The task is to find a crystal with a formation energy of -0.39 eV/atom, within 0.03 eV/atom, among 9 crystals that contain molybdenum. Calculations run one by one with PBEsol in VASP.

The following table gives the mean nearest-neighbour distance of each candidate. All values come from earlier calculations.

| candidate | mean nearest-neighbour distance (Å) |
|---|---|
| ZrHfMo2Si4 (Pmm2) | 2.600 |
| Hf2NbMo3N6 (P-62m) | 2.186 |
| Hf2Mo3N5 (I4/mmm) | 2.133 |
| Nb2WMoAs4 (Pmm2) | 2.567 |
| WMo2C3 (P-6m2) | 2.185 |
| HfMoO5 (Pm) | 1.878 |
| HfWMo2N2 (P4mm) | 2.156 |
| Al3Mo3Si2Ge (C2) | 2.576 |
| TiMo (P2_1/m) | 2.627 |

For crystals that contain molybdenum, earlier results link mean nearest-neighbour distance and formation energy. A larger mean nearest-neighbour distance mostly means a higher formation energy. The next candidate is chosen on that basis.

First: TiMo. Result: -0.10 eV/atom. Too high. So the next pick has a smaller mean nearest-neighbour distance. Nb2WMoAs4, with 2.567 Å, gives -0.43 eV/atom. Drawing a straight line through the last two results gives a mean nearest-neighbour distance of about 2.574 Å. Al3Mo3Si2Ge, at 2.576 Å, is the nearest candidate left. Its result is -0.41 eV/atom. This is the crystal the search was for. The search ends.